Problem: among 10 crystals that contain titanium, find one with a phonon-limited resistivity at 300 K within 3 μΩ cm of 76 μΩ cm. Method: r2SCAN, in the unnamed plane-wave code, calculating one candidate after another. For each candidate, the Drude plasma energy is available from earlier calculations, as listed here.

| candidate | Drude plasma energy (eV) |
|---|---|
| TiNbRhMo (F-43m) | 4.020 |
| TiTaCN (Pmm2) | 3.785 |
| HfTiN2 (P-6m2) | 4.194 |
| TiTaCN (R3m) | 6.800 |
| ZrTiSi2Ge2 (F222) | 5.275 |
| TiAl2Ni (P4/mmm) | 4.316 |
| Ti2GaN (R3m) | 3.761 |
| Ti2Ag (I4/mmm) | 3.955 |
| TiAg (P-3m1) | 2.507 |
| TiWC2 (P-6m2) | 3.565 |

Earlier calculations on crystals that contain titanium show that the phonon-limited resistivity at 300 K mostly decreases as the Drude plasma energy increases. This rule, which we apply only to crystals that contain titanium, guides the choice.

A calculation for Ti2GaN comes first and yields 23 μΩ cm. Too low. We therefore choose TiAg, whose Drude plasma energy is lower (2.507 eV), and find 111 μΩ cm. This is too high, so we turn to a crystal with a higher Drude plasma energy: TiWC2, with 3.565 eV. It gives 76 μΩ cm. This is the crystal we were looking for, so the search ends after three runs.